Which of 12 crystals that contain germanium has an effective hole mass of 3.2 mₑ, within 0.1 mₑ? This is found by calculations with PBE in CP2K 2026.2, one candidate at a time.

Values of band gap from earlier calculations are available for all candidates. They are shown here.

```json
[
  {"candidate": "Lu2SiGeO7 (Cm)", "band gap (eV)": 4.18},
  {"candidate": "HfSiGe2O8 (Pmmm)", "band gap (eV)": 1.26},
  {"candidate": "Si7GeC8 (R3m)", "band gap (eV)": 1.88},
  {"candidate": "Si5Ge6Sn (Cm)", "band gap (eV)": 0.29},
  {"candidate": "Si4Ge5Sn (I-4m2)", "band gap (eV)": 0.36},
  {"candidate": "SiGe2SnO8 (C2)", "band gap (eV)": 2.73},
  {"candidate": "MgZn2Ge3O6 (P3m1)", "band gap (eV)": 0.51},
  {"candidate": "AlInSiGeO7 (P1)", "band gap (eV)": 2.73},
  {"candidate": "GePb4Te2Se3 (Cm)", "band gap (eV)": 0.39},
  {"candidate": "Mg4HfGeO8 (P3m1)", "band gap (eV)": 3.32},
  {"candidate": "ZrHfGeSnO8 (Pm)", "band gap (eV)": 1.62},
  {"candidate": "GeSnSeS (R3m)", "band gap (eV)": 0.33}
]
```

For crystals that contain germanium, earlier results indicate that band gap and effective hole mass mostly rise together. The candidates are chosen with this in mind.

The search begins with Si4Ge5Sn. It gives 0.1 mₑ. The result is too low. A larger band gap is therefore sought. Mg4HfGeO8 is chosen (3.32 eV), and it gives 2.4 mₑ. The value is too low. The next candidate, Lu2SiGeO7, has a larger band gap (4.18 eV). For it, 3.1 mₑ is obtained. This crystal is accordingly the one looked for, and no further crystals are examined.